The question is at which biaxial strain in its plane the minimum optical phonon frequency of WS2 (single layer) reaches 269.8 cm⁻¹, within 1.0 cm⁻¹. I answer it with PET-OMAD-S calculations in UPET. For this check, calculations are possible at -1.5, 0, +1.5 and +3 % only, and I cannot add intermediate settings.

My first setting was +3 %, which gives 261.5 cm⁻¹. I began at one end of the available settings. The value was too low, so the only settings left to try were on one side, and I continued with +1.5 %. It gave 270.0 cm⁻¹. This is close enough to the target of 269.8 cm⁻¹, and the search ends after two runs.